For TaVC2 (R-3m), I searched for the strain along [0001] under uniaxial stress that brings the volume per atom to 10.28 Å³ ± 0.01 Å³. All runs used PBE in GPAW 26.7.0. Only the settings 0, +0.75, +1.5 and +2.25 % are open to me for calculations.

I began with a run at 0 %, which gave 10.20 Å³.
The value so far is too low. Since stretching a crystal usually gives it more volume, I moved to +1.5 %, which gave 10.28 Å³.
The result lies within the tolerance of the target, so no further runs are needed.